Screening crystals of four elements by volume per atom

There are 16 crystals of four elements to choose from. We want one with a volume per atom of 11.0 Å³, give or take 0.2 Å³. We calculate one candidate at a time with PBE+U in VASP 6.6.1. Below is the known mean atomic mass for each candidate.

```json
[
  {"candidate": "TaMn2RuO8 (Imm2)", "mean atomic mass (u)": 43.3},
  {"candidate": "Fe2PbSb3O8 (Ama2)", "mean atomic mass (u)": 58.0},
  {"candidate": "Cd2CoWO6 (P2_1/c)", "mean atomic mass (u)": 56.4},
  {"candidate": "V2Cu2PtO7 (Imma)", "mean atomic mass (u)": 44.7},
  {"candidate": "Na2Mn3InO8 (R-3m)", "mean atomic mass (u)": 32.4},
  {"candidate": "KSrFeO3 (Cmce)", "mean atomic mass (u)": 38.4},
  {"candidate": "V3Ag2PtO8 (Cmc2_1)", "mean atomic mass (u)": 49.4},
  {"candidate": "RbTaV3O9 (Pmn2_1)", "mean atomic mass (u)": 40.2},
  {"candidate": "SrV4Mn3O12 (C2/m)", "mean atomic mass (u)": 32.4},
  {"candidate": "Eu3Al2Ge4O14 (P321)", "mean atomic mass (u)": 44.5},
  {"candidate": "Zr2FeAuF11 (C2/m)", "mean atomic mass (u)": 42.9},
  {"candidate": "Dy2MnSbO7 (Imma)", "mean atomic mass (u)": 55.8},
  {"candidate": "V2NiAs2O8 (P2_1/c)", "mean atomic mass (u)": 33.7},
  {"candidate": "LiTiVO4 (C2/m)", "mean atomic mass (u)": 24.2},
  {"candidate": "GdIn8TlSe6 (I4/m)", "mean atomic mass (u)": 109.6},
  {"candidate": "MgV2CdO7 (Ima2)", "mean atomic mass (u)": 31.9}
]
```

Earlier results for crystals of four elements show a trend. Those with a higher mean atomic mass mostly have a larger volume per atom. I used this to choose the next candidate.

We start with Eu3Al2Ge4O14. The result is 13.2 Å³.

Since the result is too high, we look for a lower mean atomic mass. V2NiAs2O8 has 33.7 u. Its result is 12.7 Å³.

The value is too high, so the next crystal needs a lower mean atomic mass. We try LiTiVO4 (24.2 u) and get 10.9 Å³.

This result is within the tolerance, so the search is over. This is the crystal we wanted.